Setting the minimum optical phonon frequency of ScF3 (ReO3 type) by adjustment of strain along [110] under uniaxial stress

At which strain along [110] under uniaxial stress does the minimum optical phonon frequency of ScF3 (ReO3 type) come to 118.9 cm⁻¹, within 1.0 cm⁻¹? Calculations with PBEsol, performed in VASP 6.6.1, are used to answer this. Calculations are available only at the following settings: -3, -2, -1 and 0 %.

The first run, at 0 %, gives 124.7 cm⁻¹. The opening run was placed at the end of the range and returned a value above the target. This leaves candidate settings on one side only. The run at −2 % follows and yields 112.1 cm⁻¹. A linear estimate from the last two runs places the target near −0.9 %. The run is therefore made at −1 %, the closest available setting, and gives 119.2 cm⁻¹. The result is close enough to the target, and the search stops after three runs.